This search looks for the biaxial strain in the (001) plane that brings the minimum direct gap of K2Te (antifluorite) to 2.17 eV within 0.01 eV. All runs use PBE+D3 in GPAW 26.7.0. Runs are possible at -2, -1, 0, +1 and +2 % only, so the answer has to be one of these settings.

At 0 %, the first run yields 2.27 eV. A second run at −2 % is needed, because the value is too high and one point alone does not show the direction. It gives 2.32 eV. Reversing direction, the next run is made at +2 % and gives 2.17 eV. With this value inside the tolerance, the search stops after three runs.